Finding the strain along [1-100] under uniaxial stress that gives ZrS2 (CdI2 type) the wanted median optical transition energy

The goal is a median optical transition energy of 3.27 eV, within 0.01 eV, for ZrS2 (CdI2 type). The setting to adjust is the strain along [1-100] under uniaxial stress, and each run uses LDA in Elk 10.4.9. Before these calculations, the structures had been relaxed with another method, HSE06+D3. Keep in mind that calculations are possible at 0, +0.5, +1 and +1.5 % only.

We start at 0 % and obtain 3.23 eV.

Since the starting setting was an extreme one and its result came out too low, the search can only move in one direction. Trying +0.5 % gives 3.27 eV. The target of 3.27 eV is now met within the tolerance, and the search is complete.